# The Drude plasma energy of crystals with the rock-salt structure: a targeted screening

Which of 13 crystals with the rock-salt structure has a Drude plasma energy of 3.150 eV, within 0.200 eV? We calculate the Drude plasma energy one candidate at a time with PBE in Quantum ESPRESSO.

The table below gives the volume per atom of each candidate, taken from earlier calculations.

```json
[
  {"candidate": "TiC", "volume per atom (Å³)": 10.168},
  {"candidate": "ScSb", "volume per atom (Å³)": 25.439},
  {"candidate": "YP", "volume per atom (Å³)": 22.769},
  {"candidate": "HfC", "volume per atom (Å³)": 12.587},
  {"candidate": "LaS", "volume per atom (Å³)": 25.508},
  {"candidate": "ScSe", "volume per atom (Å³)": 20.501},
  {"candidate": "HfN", "volume per atom (Å³)": 11.713},
  {"candidate": "YSb", "volume per atom (Å³)": 29.782},
  {"candidate": "YBi", "volume per atom (Å³)": 31.646},
  {"candidate": "ScAs", "volume per atom (Å³)": 20.633},
  {"candidate": "TiSi", "volume per atom (Å³)": 16.500},
  {"candidate": "ScBi", "volume per atom (Å³)": 27.329},
  {"candidate": "ZrB", "volume per atom (Å³)": 14.745}
]
```

Earlier results for crystals with the rock-salt structure show that those with a larger volume per atom mostly have a lower Drude plasma energy, and this guided the choice of candidates.

For the first candidate, LaS, the calculation gives 5.654 eV.

The result is above the target, so YBi, with a larger volume per atom of 31.646 Å³, is calculated next and gives 2.421 eV.

From the last two results, a linear estimate suggests a volume per atom of about 30.262 Å³. Among the remaining crystals, YSb (29.782 Å³) lies nearest and gives 2.455 eV.

The result is below the target, so ScBi, with a smaller volume per atom of 27.329 Å³, is calculated next and gives 2.656 eV.

The guiding rule, applied to the results gathered so far, narrows the volume per atom of the wanted crystal to the range from 25.508 Å³ to 27.329 Å³. None of the candidates left to try falls within it, so the screening stops short of its aim, the nearest value being the 2.656 eV found for ScBi.